### Tuning the maximum gap near the Fermi level of Ga3AsP2 (Cm) by share of Ga replaced by Hg

At which share of Ga replaced by Hg does the maximum gap near the Fermi level of Ga3AsP2 (Cm) reach 0.81 eV, within 0.03 eV? Calculations with PBE in the unnamed plane-wave code answer this. Runs are available only at 0, 5.56, 8.33 and 16.67 %.

The run at 0 % comes first and gives 1.04 eV. With the extreme setting, the first result was too high. The search therefore continued on the one remaining side with 8.33 %, which gave 0.71 eV. A straight line through the last two runs reaches the target at about 5.8 %. The nearest available setting, 5.56 %, gives 0.83 eV. The target of 0.81 eV is met within the tolerance, and the search is complete.